Task: find the share of Hg replaced by Ag that brings the Debye temperature of ScZrHg6 (P-6m2) to 170.7 K. The result may deviate by 4.0 K. We compute with MACE-MPA-0 in MACE 0.3.16. The available settings are 16.7, 50, 83.3 and 100 %. No others can be used.

The search begins at 16.7 %. This gives 163.2 K. An extreme setting was tried first. The value there is too low. Only one direction is left open. Setting 83.3 % is run next. It yields 220.8 K. Between 16.7 % and 83.3 %, the value passes the target. So we run at 50 %. This gives 182.5 K. The search ends without a match. Neighbouring settings 16.7 % and 50 % bracket the target 170.7 K. Both results lie outside the tolerance. Setting 16.7 % comes closest, with 163.2 K. Interpolating between the two gives about 30 %.